Which biaxial strain in the (0001) plane brings the mean nearest-neighbour distance of Si5Ge3Sn2 (R3m) to 2.4505 Å, within 0.0010 Å? Calculations with MACE-MPA-0, done in MACE 0.3.16, settle this. Only the settings -0.75, 0, +0.75 and +1.5 % can be computed.

Start at +0.75 %. The run gives 2.4573 Å. The value so far is too high. Since stretching a crystal usually moves its atoms apart, the next setting is 0 %. It gives 2.4523 Å. Not far enough yet. Going further, to -0.75 %, gives 2.4475 Å. Settings -0.75 % and 0 % are neighbours. Their results bracket 2.4505 Å, but neither lies within the tolerance. No setting in between is available. Best result: 0 %, with 2.4523 Å. Estimate from a straight line: about -0.28 %.